### Screening crystals that contain aluminium for a given minimum optical phonon frequency

Which of 15 crystals that contain aluminium has a minimum optical phonon frequency of 156.1 cm⁻¹, within 2.0 cm⁻¹? We calculate the minimum optical phonon frequency one candidate at a time with GFN1-xTB in tblite 0.8.0.

For each candidate, the bulk modulus is known from earlier calculations and is shown below.

| candidate | structure | bulk modulus (GPa) |
|---|---|---|
| Al3Ga3As5N | Pmm2 | 66 |
| AlGa3SbAs3 | Amm2 | 58 |
| Al3Ga2As5 | R3m | 63 |
| Al7As2P3N2 | Imm2 | 73 |
| Al5In2P7 | I-4m2 | 70 |
| AlGa5SbAs5 | Pm | 58 |
| Al2AsP | R-3m | 88 |
| AlGa7Sb2As6 | R3 | 56 |
| Al2GaAsP2 | I-4m2 | 68 |
| GaAlAs2 | P-4m2 | 62 |
| Al4As3P | P-43m | 68 |
| Al8AsP7 | R3 | 66 |
| Al5AsP4 | Cm | 69 |
| Al2Ga4As5N | P3m1 | 65 |
| Al4As3P | I-42m | 68 |

In earlier results for crystals that contain aluminium, the bulk modulus and the minimum optical phonon frequency mostly rose together, with a higher bulk modulus matching a higher minimum optical phonon frequency. This informs which candidate comes next.

We begin with Al8AsP7, which gives 84.1 cm⁻¹.

This is too low, so the next candidate has a higher bulk modulus: Al2AsP, with 88 GPa. It gives 156.8 cm⁻¹.

With this, the crystal that was looked for is found.